Our target is a minimum direct gap of 3.57 eV for Mg5ZnO6 (C2/m), within 0.03 eV. We vary the biaxial strain in the (001) plane and calculate each setting with PBE in SIESTA. The answer has to come from a fixed set of settings, because runs are possible only at -2, -1, 0, +1 and +2 %.

Our first setting is 0 %. It gives 3.71 eV. The value lies above the target. A single run gives no direction, so we add a second run at +1 %, which gives 3.58 eV. That value lies close enough to the target, 3.57 eV, and we stop after two runs.